Runs with CHGNet 0.3.0 in the chgnet package determine at which biaxial strain in the (0001) plane the density of Sc2Al3In2N7 (R3m) equals 5.57 g/cm³, within 0.01 g/cm³. The available runs cover -3, -2, -1 and 0 % and no other settings.

The first run, at -2 %, gives 5.71 g/cm³.

Because stretching a crystal usually lowers its density, a result that is too high points to 0 % as the next setting. That run gives 5.57 g/cm³. This lies within the tolerance of the target, so the search ends here.